## Pressure as a control on the lattice parameter b of InCuSnO4 (Pmc2_1)

At which pressure would the lattice parameter b of InCuSnO4 (Pmc2_1) come to 9.46 Å, within 0.02 Å? We answered this with r2SCAN runs in VASP 6.6.1. The available runs covered 0, 2.5, 5, 7.5 and 10 GPa and no other settings.

Starting at 5 GPa, we obtained 9.55 Å. Because pressure usually shortens the lattice parameters, and the value so far was too high, we moved to 7.5 GPa. It gave 9.46 Å. It was within the tolerance, so the search stopped there.